Calculations with TASK in GPAW are made for one candidate at a time to find which of 12 crystals that contain arsenic has a minimum direct gap of 1.07 eV to within 0.09 eV. The geometries were taken from a previous relaxation with r2SCAN.

Values of mean atomic mass, available for all candidates, are given in the following table.

\begin{tabular}{lrr}
\hline
candidate & structure & mean atomic mass (u) \\
\hline
GaAsS4 & I-4 & 45 \\
Ga2CdSnAs4 & I-42m & 84 \\
B3Sb2As & P3m1 & 58 \\
Ga2AsP & P3m1 & 61 \\
Ca2ZnAs2 & I4/mmm & 59 \\
AlAs & wurtzite & 51 \\
In2AsP & P3m1 & 84 \\
In2SbAs & Pmn2\_1 & 107 \\
GaBAs2 & P-4m2 & 58 \\
Ga4AsP3 & P-43m & 56 \\
Ga3In2As5 & Imm2 & 81 \\
B2AsP & P-4m2 & 32 \\
\hline
\end{tabular}

For crystals that contain arsenic, earlier results link a higher mean atomic mass to a mostly smaller minimum direct gap. The next candidate is chosen on that basis.

First candidate: GaAsS4. Calculated minimum direct gap: 2.87 eV. The result is too high. Ga2CdSnAs4, with a higher mean atomic mass (84 u), follows and gives 0.71 eV. A straight line through the last two results puts the target at a mean atomic mass of about 78 u. Of the remaining candidates, Ga3In2As5 (81 u) is nearest. It gives 1.01 eV. This is the crystal that was looked for, and the search ends.